The question is which of 13 crystals of space group P-42m has a minimum optical phonon frequency within 6.00 cm⁻¹ of 198.05 cm⁻¹. Calculations with PET-OMat-S in UPET 0.3.1 are made for one candidate after another.

The table below lists the bulk modulus for each candidate. The values come from earlier calculations.

| candidate | bulk modulus (GPa) |
|---|---|
| In4SbAs2P | 46 |
| B4As2PN | 164 |
| B4SbAs2P | 122 |
| YAl2InN4 | 145 |
| MgCdCu4Sn2S8 | 63 |
| Cu2AuAsS4 | 70 |
| ScAl2GaN4 | 166 |
| CaCdCu4Sn2S8 | 60 |
| Si14GeSn | 81 |
| Al4SbAs2P | 64 |
| GeSnC6 | 217 |
| Al2GaInN4 | 165 |
| ScAl2InN4 | 155 |

Earlier results for crystals of space group P-42m show that those with a higher bulk modulus mostly have a higher minimum optical phonon frequency. This guides the choice of candidates. Beginning with MgCdCu4Sn2S8, the calculated minimum optical phonon frequency is 50.33 cm⁻¹. Since the result is too low, ScAl2GaN4 is chosen next for its higher bulk modulus of 166 GPa. It yields 201.40 cm⁻¹. The result meets the target of 198.05 cm⁻¹ within the tolerance. This crystal is the one sought, and the search ends after two runs.